Screening films that contain antimony for a specified work function

Problem: 15 films that contain antimony are candidates for a work function of 4.136 eV, within 0.030 eV. We calculate them one by one with PBE in Quantum ESPRESSO 7.5.

Start from mean nearest-neighbour distance, known for each candidate from earlier calculations.

```
candidate        crystal structure                     film  mean nearest-neighbour distance (Å)
PdPtBiSb(11-20)               P3m1                    6.4 Å                               2.7103
MnCuSb(100)                      –   8 Å, Mn at the surface                               2.6308
Au3Sn8Sb4(001)                   –  10 Å, Sb at the surface                               2.8395
CrSb(11-20)              NiAs type                    4.0 Å                               2.7053
CuAuSb(100)                      –   8 Å, Au at the surface                               2.6599
LaSb(001)                rock salt                   13.1 Å                               3.2314
Sn5Sb(010)                      Cm                   12.1 Å                               3.0444
MnPtSb(110)           half-Heusler                    8.8 Å                               2.6258
Cu4SbAs(001)                     –  12 Å, As at the surface                               2.5638
MnCoSb(110)           half-Heusler                    6.2 Å                               2.4619
FeSb(11-20)              NiAs type                    8.0 Å                               2.5636
TiFeSb4(100)                  I422                   13.3 Å                               2.7504
CuAuSb2(10-10)                   –  11 Å, Sb at the surface                               2.6789
BiSb(010)                   P2_1/m                    4.5 Å                               2.9736
CaSb2(010)                  P2_1/m                    8.6 Å                               3.0083
```

Earlier results for films that contain antimony show mean nearest-neighbour distance and work function mostly moving in opposite directions: a larger mean nearest-neighbour distance, a smaller work function. The next candidate is chosen accordingly.

First, Cu4SbAs(001). Its work function comes out as 4.495 eV. The result is above the target, so we move to a larger mean nearest-neighbour distance and take Au3Sn8Sb4(001), at 2.8395 Å. Result: 4.164 eV. This is the crystal sought, found after two runs.